# Matching the band gap to a target across crystals with the rock-salt structure that contain oxygen

Which of 9 crystals with the rock-salt structure that contain oxygen has a band gap of 3.578 eV, within 0.200 eV? The band gap is calculated with LDA in FLEUR, one candidate at a time. Relaxation of the structures had been done earlier, with r2SCAN. For all candidates, the mean atomic mass is known in advance:

| candidate | mean atomic mass (u) |
|---|---|
| CdO | 64.20 |
| CaO | 28.04 |
| ZnO | 40.69 |
| BaO | 76.66 |
| MgO | 20.15 |
| SrO | 51.81 |
| BeO | 12.51 |
| ZrO | 53.61 |
| PbO | 111.60 |

Earlier results for crystals with the rock-salt structure that contain oxygen show that those with a higher mean atomic mass mostly have a smaller band gap. This guides the choice of candidates.

First run: ZnO, giving 0.887 eV. Too low, so next comes a crystal with a lower mean atomic mass: BeO, at 12.51 u. It gives 8.271 eV. A straight line through the last two results puts the target at a mean atomic mass of about 30.42 u. Nearest among the rest is CaO (28.04 u), which gives 3.480 eV. The crystal fits the target 3.578 eV. The search is finished.